Find one of 12 crystals that contain tungsten whose density is 9.222 g/cm³, within 0.400 g/cm³. You compute the candidates one after another using AM05 in SIESTA.

For each candidate you already know the mean atomic mass, as listed here.

\begin{tabular}{lrr}
\hline
candidate & structure & mean atomic mass (u) \\
\hline
TiNbWMoO8 & Pm & 45.71 \\
Ta2NbWGe8 & Pmmm & 101.64 \\
ZrHfW2O8 & P2/m & 63.78 \\
TaRuWMo & F-43m & 140.45 \\
Au3W & Fm-3m & 193.69 \\
TiCu6W & Pmm2 & 76.62 \\
Ta3WSi2 & C2 & 130.48 \\
HfWO5 & C2/m & 63.19 \\
HfWO5 & I4mm & 63.19 \\
TaWN & P3m1 & 126.27 \\
W3O8 & Cmmm & 61.77 \\
W5Te8 & C2/m & 149.23 \\
\hline
\end{tabular}

Past results for crystals that contain tungsten guide the search. In these crystals a higher mean atomic mass mostly means a higher density. First you compute HfWO5 (C2/m) and get 7.447 g/cm³. The result lies below the target. You move to a higher mean atomic mass and pick ZrHfW2O8 (63.78 u), which yields 8.870 g/cm³. That matches the target of 9.222 g/cm³, and the search ends after two runs.